For 10 crystals of space group P3m1 that contain nitrogen, the question is which one reaches a volume per atom of 12.7 Å³ within 0.1 Å³. One candidate after another is calculated with SevenNet-0+D3(BJ), using SevenNet 0.13.0.

Each candidate's mean atomic mass, known beforehand, is given in the following table.

| candidate | mean atomic mass (u) |
|---|---|
| MgSnN2 | 42.76 |
| YAlInN3 | 45.45 |
| YScAlN3 | 33.81 |
| AlIn2N3 | 49.77 |
| ScGaN2 | 35.67 |
| YGa3N4 | 44.26 |
| Y3ScAl4In4N12 | 43.62 |
| GaH2N | 21.44 |
| ScAl3N4 | 22.74 |
| GaInN2 | 53.14 |

Previous results show a trend within crystals of space group P3m1 that contain nitrogen: a higher mean atomic mass mostly goes with a larger volume per atom. The search uses this to choose.

As a starting point, MgSnN2 is calculated, giving a volume per atom of 14.1 Å³. The value is above the target. Moving to a lower mean atomic mass, the search turns to ScGaN2 (35.67 u), which gives 12.9 Å³. From a straight line through the two latest points, a mean atomic mass of about 34.49 u is expected to meet the target. Next comes YScAlN3, whose mean atomic mass of 33.81 u is the closest available, with a result of 11.3 Å³. The search ended without a match. Based on the results gathered and the rule that guided the search, the wanted crystal was expected to have a mean atomic mass between 33.81 u and 35.67 u, yet none of the untried candidates fell within that range. The closest result was that of ScGaN2, at 12.9 Å³.